A target minimum optical phonon frequency among crystals of space group I4mm

The question is which of 10 crystals of space group I4mm reaches a minimum optical phonon frequency of 57.8 cm⁻¹, to within 5.0 cm⁻¹. Each candidate is calculated separately with PET-OMat-S, using UPET.

Earlier calculations give the bulk modulus of each candidate, as listed below.

| candidate | bulk modulus (GPa) |
|---|---|
| InFeMo | 133 |
| BaZn3Ga | 42 |
| TaW2Si3Ge3 | 179 |
| HfTi2C2N | 243 |
| Ti2NbC2N | 266 |
| Fe2Co2Pd3 | 160 |
| NbW2Si3Ge3 | 173 |
| VW2Si3Ge3 | 175 |
| Ni4Pd3SiGe4 | 143 |
| CaGaNi2Si | 87 |

For crystals of space group I4mm, earlier results give a useful rule: when the bulk modulus is higher, the minimum optical phonon frequency is mostly higher too. The choice below follows this rule.

1. We start with NbW2Si3Ge3, which gives 92.9 cm⁻¹.
2. The result is above the target. The next choice is a crystal with a lower bulk modulus: Ni4Pd3SiGe4, at 143 GPa. It gives 59.1 cm⁻¹.

The value is within the tolerance. This crystal is therefore the one sought, and the search ends after two runs.